# Finding the right strain along [11-20] under uniaxial stress for a target uniaxial stress of CdCN2 (R-3m)

We want to find the strain along [11-20] under uniaxial stress at which CdCN2 (R-3m) has a uniaxial stress of 1.2 GPa, to within 0.1 GPa. The calculations use r2SCAN+rVV10 in the unnamed plane-wave code. Keep in mind that the runs are limited to -1.5, -0.75, +0.75 and +1.5 %.

A first run at -0.75 % comes out at -0.6 GPa.

We are too low at the moment. Recall that more stretching needs more tensile stress. Following that, we try +1.5 % next, which gives 1.2 GPa.

That is within the tolerance, so the search ends here after two runs.